The task is to find the biaxial strain in the (110) plane that brings the in-plane stress of ZnGeP2 (I-42d) to 1.89 GPa within 0.20 GPa. I use HSE06 in the unnamed code for each run. Runs are only possible at -1, -0.5, +0.5 and +1 %.

I start at +0.5 %, which gives 0.91 GPa.

So far the value is too low. From physics, more stretching needs more tensile stress. I therefore continue with +1 %, and the result is 1.79 GPa. That is close enough to the target of 1.89 GPa, and I stop.